# Selecting one of the crystals of three elements by its minimum direct gap

The aim is to find, among 14 crystals of three elements, one whose minimum direct gap is 4.188 eV within 0.100 eV. Candidates are done one at a time, with r2SCAN in the unnamed code. All calculations start from structures relaxed with PBEsol.

The mean atomic mass of each candidate is already known:

| candidate | structure | mean atomic mass (u) |
|---|---|---|
| Ba2ZnH6 | I4/mmm | 38.5 |
| Zr3TiO8 | P2/m | 37.5 |
| Pb2SeS | R-3m | 131.4 |
| Ce3ZrO8 | P4/mmm | 53.3 |
| LaCoO3 | R-3c | 49.2 |
| Li3SbO4 | I4/mmm | 25.8 |
| Zn5Se2S3 | R3m | 58.1 |
| Al3Ga2Sb5 | C2 | 82.9 |
| ZnGeO3 | R-3 | 37.2 |
| Mg3ZnO4 | R-3m | 25.3 |
| Hf3TiO8 | Pmm2 | 59.3 |
| HfTiO4 | P2/c | 48.4 |
| Hf3Si3N8 | P-6 | 52.3 |
| Ge2Bi2Te5 | Cm | 133.5 |

In crystals of three elements, mean atomic mass and minimum direct gap mostly move in opposite directions, according to earlier results. So a higher mean atomic mass points to a smaller minimum direct gap. This guides the choice. First comes Hf3Si3N8, with a minimum direct gap of 2.812 eV. That is too low. The next candidate has a lower mean atomic mass. It is Mg3ZnO4, at 25.3 u, and it gives 4.119 eV. Its value meets the target of 4.188 eV. This is the crystal that was looked for.